The aim is to find the strain along [11-20] under uniaxial stress at which Hf3Cu4Ge2 (P-62m) attains a density of 11.135 g/cm³, to within 0.008 g/cm³. Calculations with r2SCAN in VASP 6.6.1 provide the answer. Only the settings 0, +1.2, +2.4 and +3.6 % enter the calculations, so the answer must come from among them.

Starting at 0 %, we find 11.247 g/cm³. The current result is too high, and stretching a crystal usually lowers its density. The next run therefore uses +1.2 % and yields 11.193 g/cm³.

The linear estimate from the last two runs points to about +2.5 %. We run the nearest available setting, +2.4 %, and obtain 11.139 g/cm³. With this result inside the tolerance, the search concludes.